### Searching crystals of space group Cm for a wanted effective hole mass

The task is to find, among 11 crystals of space group Cm, a crystal with an effective hole mass of 0.43 mₑ within 0.04 mₑ. We calculate one candidate after another with PBE+D3(BJ), using VASP. Each candidate's band gap is known from earlier calculations. The values are as follows.

| candidate | band gap (eV) |
|---|---|
| Al4Ga2Tl6Se9S3 | 0.4 |
| ZnCdBr2Cl2 | 3.1 |
| Ga2InBN4 | 1.1 |
| Sc3BiTe5Se | 0.5 |
| MgPbBr2Cl2 | 3.1 |
| NbPS4 | 0.5 |
| Sc2BiSbTe2Se4 | 0.4 |
| GaIn3Se4 | 0.3 |
| W3MoTe4Se4 | 0.6 |
| Mg4I3Br5 | 3.7 |
| Ga5InS6 | 1.4 |

Earlier results show a trend for crystals of space group Cm. When their band gap is larger, their effective hole mass is mostly larger as well, so I let this guide the choice.

The first candidate is Sc2BiSbTe2Se4, and its effective hole mass is 0.21 mₑ.

With the result below the target, we turn to a larger band gap. The candidate Ga2InBN4 has a band gap of 1.1 eV and gives 0.42 mₑ.

This matches 0.43 mₑ within the tolerance, so the search ends here after two runs.